## Finding a crystal with a given minimum direct gap among crystals of space group P3m1

The target is a minimum direct gap of 3.2 eV with a tolerance of 0.1 eV, among 10 crystals of space group P3m1. Calculations use WC in SIESTA, one candidate at a time. The calculations start from structures that had already been relaxed with r2SCAN.

The candidates and their known mean atomic masses:

| candidate | mean atomic mass (u) |
|---|---|
| GeC | 42.32 |
| SiC2 | 17.37 |
| Al2In4As5P | 76.57 |
| Al5BN6 | 19.15 |
| Sc5BN6 | 26.64 |
| TiSi2C3 | 23.34 |
| In2BN3 | 47.08 |
| Sc2BN3 | 23.79 |
| Mg4TeSe3 | 57.72 |
| LaAlO3 | 42.78 |

Earlier results for crystals of space group P3m1 show that those with a higher mean atomic mass mostly have a smaller minimum direct gap. This guides the choice.

For Sc2BN3, the first candidate, the calculated minimum direct gap is 2.2 eV. To raise the value, the next choice has a lower mean atomic mass: SiC2, with 17.37 u, giving 3.1 eV. This crystal is the match, and the search concludes.